Aim: the share of Mg replaced by Ag that brings the volume per atom of LaMg3 (Fm-3m) to 21.85 Å³, within 0.20 Å³. Method: PBEsol in VASP. The protocol allows runs at 0, 33.3, 66.7 and 100 % and at no other settings.

Run 1 is at 0 %. It gives 25.59 Å³. 33.3 % is my second choice: the first run sat at one end of the available settings and returned a value that was too high, so the remaining options all lie on one side. The run with 33.3 % gives 22.96 Å³.

I continue further in the same direction, to 66.7 %. The result is 22.71 Å³. The value moved toward the target without reaching it, so I continue to 100 %. It gives 21.76 Å³. With this the target is met, and I close the search after four runs.